A survey of crystals of space group Fm-3m for a chosen heat capacity at 300 K

Which of 12 crystals of space group Fm-3m has a heat capacity at 300 K of 13.35 J/(K·mol of atoms), within 0.20 J/(K·mol of atoms)? To find out, the heat capacity at 300 K is calculated for one candidate at a time with PBEsol in VASP.

Earlier calculations give the mean nearest-neighbour distance of each candidate, and these values are listed in the table below.

```
candidate  mean nearest-neighbour distance (Å)
Nb3Mo                                   2.7945
TaNb3                                   2.8349
W3Mo                                    2.7275
TiTaRh6                                 2.7039
Mg2RuH6                                 1.8188
Sc6In2CN                                2.4113
V3W                                     2.6059
Ba2TaAlO6                               2.1455
Li3Sb                                   2.8113
Ta3Mo                                   2.8042
V3Mo                                    2.5983
Ba2ZnTeO6                               2.1544
```

Among crystals of space group Fm-3m, a larger mean nearest-neighbour distance has mostly gone together with a higher heat capacity at 300 K in earlier results, and the search uses this to decide which candidate to try.

For the first candidate, V3Mo, the heat capacity at 300 K is found to be 24.02 J/(K·mol of atoms). Being above the target, the result points toward a smaller mean nearest-neighbour distance, so we calculate Mg2RuH6 (1.8188 Å) and find 13.24 J/(K·mol of atoms). This is within the tolerance around the target of 13.35 J/(K·mol of atoms), so the crystal sought has been found.